## AlAs (zinc blende): volume per atom against share of As replaced by P

We search for the share of As replaced by P that brings the volume per atom of AlAs (zinc blende) to 20.5 Å³. The tolerance is 0.1 Å³. All runs use PET-OMAD-S in UPET 0.3.1. The runs are limited to 0, 25, 50, 75 and 100 %.

First run: at 0 %, the value is 22.9 Å³. The first run at an extreme setting gave a value that was too high. This leaves settings on one side only. We therefore try 50 %. The result is 21.6 Å³. Drawing a straight line through the last two results gives about 92 %. The nearest setting we can use is 100 %. There the value is 20.5 Å³. This is within the tolerance of the target, 20.5 Å³. The search ends here, after three runs.